## Search over share of In replaced by B for a set lattice parameter a in InP (zinc blende)

For InP (zinc blende), the share of In replaced by B is varied until the lattice parameter a comes within 0.0700 Å of 5.9334 Å. All runs use rSCAN in VASP. No setting other than 0, 25, 75 and 100 % is open for a run.

The first calculation is done at 100 %. It gives 4.5260 Å. The first run sat at the edge of the available settings. It came out too low. Settings on only one side are left to try. The run with 75 % gives 4.9120 Å.

A linear estimate from the last two runs puts the target near 9 %. The run is made at 0 %, the closest available setting. The result is 5.8982 Å. This lies close enough to the target of 5.9334 Å. The search stops after three runs.

Each run from the text above appears in the following table. Rows follow the order of the runs.

```
share replaced (%)   a (Å)
100                 4.5260
75                  4.9120
0                   5.8982
```